The question was which of 11 films that contain magnesium had an ionisation energy of 5.42 eV, within 0.09 eV. The ionisation energy was calculated for one candidate at a time with PBEsol+D3(BJ) in GPAW 26.7.0. Relaxation of the crystal structures had been carried out beforehand with PBEsol.

The table below lists the band gap of the candidates, as obtained in earlier calculations.

```
candidate         crystal structure    film  band gap (eV)
MgZn3O4(11-20)                 P3m1   4.9 Å            1.9
Mg4AlSb(11-20)                 R-3m   4.7 Å            0.4
LiMgN(101)                 P4_2/mmc  11.5 Å            1.3
MgZn2SeS2(11-20)               P3m1   7.8 Å            2.5
MgCdSe2(110)                 Pmn2_1   7.6 Å            1.0
MgS(110)                  rock salt  20.1 Å            1.8
MgO(10-10)                 wurtzite  11.4 Å            2.8
CaMg2Bi2(0001)                P-3m1   7.6 Å            0.7
MgCdTeS(11-20)                 P3m1   8.6 Å            1.9
MgZnTe2(11-20)                 P3m1  11.0 Å            2.1
MgSiAs2(11-20)                 P3m1   4.0 Å            1.3
```

The choice was guided by earlier results for films that contain magnesium, in which a larger band gap mostly went with a higher ionisation energy. Starting with MgCdTeS(11-20), the ionisation energy was found to be 5.92 eV. As the result lay above the target, MgSiAs2(11-20) was taken next for its smaller band gap of 1.3 eV, and it gave 5.47 eV. This was the crystal that had been sought, and the search ended there.